I want the lattice parameter b of WMoO6 (P2_1/m) to come to 5.3493 Å, within 0.0040 Å, and I search for the pressure that achieves this with SevenNet-0 calculations in SevenNet 0.13.0. I can only run the calculations at 0, 4, 8 and 12 GPa, so the answer must be picked from these settings.

Starting at 12 GPa, I obtain 5.3251 Å. With the value too low, I look at what we know: pressure usually shortens the lattice parameters. This points me to 4 GPa, and that run gives 5.3777 Å. By a straight line through the two most recent points, the target lies at about 8.3 GPa. At 8 GPa, the closest setting I can use, I get 5.3511 Å. This is close enough. The answer is 8 GPa, with 5.3511 Å.